Goal: among 10 crystals of three elements, one with a minimum direct gap of 1.46 eV, within 0.07 eV. The minimum direct gap is calculated per candidate with PBEsol in VASP.

Previous calculations provide the mean nearest-neighbour distance of each candidate. The table lists them.

\begin{tabular}{lrr}
\hline
candidate & structure & mean nearest-neighbour distance (Å) \\
\hline
CdHgS2 & Cm & 2.5308 \\
ScTaO4 & I-4m2 & 1.9906 \\
CdSeO4 & Pmn2\_1 & 1.7624 \\
Zn3HgSe4 & Pm & 2.4640 \\
LaH2F & P4/mmm & 2.2987 \\
Si7PbC8 & F-43m & 1.9073 \\
Ga3AlAs4 & Pm & 2.4495 \\
HfTiO4 & Pmmm & 1.9953 \\
Zr4GeO10 & I4/mmm & 2.1683 \\
AlAgS2 & I-42d & 2.3239 \\
\hline
\end{tabular}

For crystals of three elements, earlier results link a larger mean nearest-neighbour distance to a smaller minimum direct gap in most cases. The choice of candidates follows this rule.

1. We start with Zr4GeO10 and obtain a minimum direct gap of 0.55 eV.
2. This is too low, so the next candidate has a smaller mean nearest-neighbour distance: Si7PbC8, with 1.9073 Å. It gives 1.50 eV.

The search ends with this crystal, which meets the target after two runs.